MgHgPb3Te5 (R3m): which pressure gives a lattice parameter c of 54.42 Å, to within 0.10 Å? Calculations with PBE in VASP should answer this. We are restricted to 0, 2, 4 and 6 GPa. Any other setting cannot be run.

Run 1, at 0 GPa, gives 55.20 Å. As the value is too high and pressure usually shortens the lattice parameters, the search moves to 4 GPa. This gives 53.76 Å. A straight line through the last two runs reaches the target at about 2.2 GPa. Nearest available setting is 2 GPa, which gives 54.41 Å. That meets the target of 54.42 Å within tolerance. No further runs needed.